The aim of this search is to find the biaxial strain in the (0001) plane at which the band gap of Ga4In4Se7S (P3m1) reaches 0.804 eV, within 0.030 eV. Each run is an r2SCAN+D3(BJ) calculation in GPAW 26.7.0. Runs are available only at the following settings: -1.5, -0.75, 0, +0.75 and +1.5 %.

The search starts at 0 %, where the result is 0.954 eV. This is above the target, and a single run does not show which way to move, so a second run is made at +1.5 %. It gives 0.690 eV.

A linear estimate from the last two results places the target near +0.85 %. The next run is therefore at +0.75 %, the closest setting available, and it gives 0.821 eV. The search is complete after three runs, because this value is within the tolerance.